# Searching crystals of space group P4/mmm that contain oxygen for a given density

Out of 11 crystals of space group P4/mmm that contain oxygen, we want the one with a density of 7.49 g/cm³, give or take 0.20 g/cm³. Each candidate gets its own r2SCAN run in VASP.

What we know going in is the mean atomic mass of every candidate:

| candidate | mean atomic mass (u) |
|---|---|
| ReMoO6 | 47.3 |
| Ba3Ti2TaO9 | 55.5 |
| KLaNb2O6 | 46.0 |
| YMg2TaO6 | 41.4 |
| Sr2HfPbO6 | 65.7 |
| Ge2SnO3 | 52.0 |
| HfTi2Pb3O9 | 69.3 |
| SrHf2PbO6 | 74.8 |
| Ca2TiSnO6 | 34.3 |
| Ba2LaNbCu2O8 | 54.4 |
| LaLu2YO6 | 67.4 |

For crystals of space group P4/mmm that contain oxygen, a higher mean atomic mass mostly goes with a higher density. That is what earlier results show. So it guides our choice.

We start with SrHf2PbO6. Its density comes out at 8.93 g/cm³. Above target. Next is Sr2HfPbO6, whose mean atomic mass is lower, at 65.7 u. We get 7.49 g/cm³. This crystal fits. The search ends here.